This search looks for the pressure that brings the lattice parameter a of AlAuCl4 (C2/m) to 11.15 Å. A deviation of up to 0.04 Å is accepted. All runs use PBE+D3(BJ) in VASP 6.6.1. Calculations could be carried out at 0, 1, 2, 3 and 4 GPa and at no other settings.

The starting point is 4 GPa. It gives 10.91 Å. The result so far is too low. It is known that pressure usually shortens the lattice parameters. The next run therefore uses 2 GPa. It gives 11.13 Å. The result is within the tolerance. No further runs are needed.